Search over pressure for a target density in GeSn2C (Pmn2_1)

At which pressure does the density of GeSn2C (Pmn2_1) reach 6.21 g/cm³, within 0.02 g/cm³? Calculations with PET-OMat-S in UPET answer this. Runs are possible only at 0, 1, 2 and 3 GPa.

A first calculation at 1 GPa returns 6.09 g/cm³. It is known that pressure raises the density. With the current value too low, that points to 3 GPa, and the run there gives 6.26 g/cm³.

From the last two results, a straight line suggests roughly 2.4 GPa. The nearest choice is 2 GPa, which gives 6.18 g/cm³. Outcome: no setting qualifies. The target, 6.21 g/cm³, sits between the results for the adjacent settings 2 GPa and 3 GPa, and both miss the tolerance. Best is 2 GPa, at 6.18 g/cm³. A linear estimate places the target near 2.4 GPa.